### Share of Cd replaced by Zn as a control parameter for the lattice parameter a of CdP2 (I4_122)

The question addressed here is the share of Cd replaced by Zn needed for the lattice parameter a of CdP2 (I4_122) to reach 7.68 Å within 0.02 Å. It is answered by PBEsol calculations run in VASP. Calculations are available only at 0, 25, 50, 75 and 100 %.

Beginning at 25 %, the calculation returns 7.56 Å. A value below the target after one run leaves the direction open, so the next run is placed at 0 %. The result is 7.67 Å. The result is close enough to 7.68 Å to lie within the tolerance, so the search stops here.